We want to find the biaxial strain in the (100) plane at which Si7Ge3 (Cm) has an in-plane stress of −3.3 GPa, give or take 0.4 GPa. To find it, we run PET-MAD-S 1.6 in UPET 0.3.1. The set of possible runs is limited to -2, -1, +1 and +2 %.

So first we try −1 %. That gives −1.7 GPa. The current value is too high. It is known that more stretching needs more tensile stress. Following that, the next setting is −2 %, with a result of −3.6 GPa. That meets the target of −3.3 GPa within the tolerance. The search took two runs in total.